Which of 10 crystals that contain arsenic has a bulk modulus of 42.54 GPa, within 1.00 GPa? To answer this, the bulk modulus is calculated for one candidate at a time with PBEsol in VASP. For each candidate, the mean nearest-neighbour distance is already known from previous calculations and is tabulated below.

\begin{tabular}{lrr}
\hline
candidate & structure & mean nearest-neighbour distance (Å) \\
\hline
Al8Sb4AsP3 & I-4m2 & 2.4763 \\
Al7Sb2As2P3 & R3m & 2.4370 \\
AlGa4As4P & Imm2 & 2.4163 \\
Mg4Ag4SbAs3 & P-43m & 2.6977 \\
Zn4InAs3 & P4/mmm & 2.6260 \\
CaInAs & P6\_3/mmc & 3.0460 \\
LaYBe3As4 & P-6m2 & 2.3491 \\
Al2GaSbAs2 & Imm2 & 2.4873 \\
K3Cu3As2 & R-3m & 2.7365 \\
Al2BiAs & P3m1 & 2.5417 \\
\hline
\end{tabular}

In earlier results for crystals that contain arsenic, a lower bulk modulus was mostly found where the mean nearest-neighbour distance was larger. This relation, limited to crystals that contain arsenic, is used to select candidates. Beginning with AlGa4As4P, the result is 73.02 GPa. The result is above the target, which points to a crystal with a larger mean nearest-neighbour distance. K3Cu3As2, whose mean nearest-neighbour distance is 2.7365 Å, gives 27.96 GPa. On a straight line through the two latest results, the target corresponds to a mean nearest-neighbour distance of about 2.6329 Å. Among the remaining candidates Zn4InAs3 is nearest, with 2.6260 Å. Its value is 43.08 GPa. This crystal matches the target within the tolerance and is the one sought.